Finding the biaxial strain in the (0001) plane at which LiC6 (P6/mmm) reaches a wanted in-plane stress

I search for the biaxial strain in the (0001) plane at which the in-plane stress of LiC6 (P6/mmm) comes to -41.0 GPa, accepting a deviation of 4.0 GPa. Each run is a GFN1-xTB calculation in tblite. The settings available to me are -3, -1.5, +1.5 and +3 %, and nothing in between.

The first run, at +3 %, gives 30.1 GPa. The result is too high. I know that more stretching needs more tensile stress, so the next setting is -1.5 %. It gives -18.7 GPa. A straight line through the last two runs reaches the target at about -3.6 %. The nearest available setting is -3 %, which gives -40.3 GPa. This is within the tolerance, so the search ends here after three runs.